**Strain along [0001] under uniaxial stress required for a target density in GaB12C2 (R-3m)**

Goal: a density of 3.125 g/cm³ for GaB12C2 (R-3m), within 0.006 g/cm³, set by strain along [0001] under uniaxial stress. All runs are MACE-MPA-0 calculations in MACE. Runs are possible only at -2.4, -1.2, 0, +1.2 and +2.4 %.

At +1.2 %, the result is 3.141 g/cm³.

The current value is too high, and stretching a crystal usually lowers its density. The search therefore moves to +2.4 %. The result there is 3.112 g/cm³. Look at +1.2 % and +2.4 %. No other setting lies between them. The target of 3.125 g/cm³ falls between their results. But both results miss the tolerance. So the search ends with +2.4 % as the closest, at 3.112 g/cm³. Drawing a straight line between the two results gives about +1.9 %.